Ga2In4Sb3As3 (Amm2): finding the pressure that gives a chosen lattice parameter a

I looked for the pressure at which the lattice parameter a of Ga2In4Sb3As3 (Amm2) hits 16.749 Å (tolerance 0.030 Å), using PET-MAD-S 1.6 in UPET. Runs are only available at 0, 1.5, 3, 4.5 and 6 GPa.

The first run, at 0 GPa, gives 16.914 Å. Pressure usually shortens the lattice parameters. With the current value too high, that points to 3 GPa, and the run there gives 16.592 Å.

The last two runs, joined by a straight line, put the target near 1.5 GPa. The closest available, 1.5 GPa, gives 16.737 Å. Close enough to 16.749 Å, so that ends the search after three runs.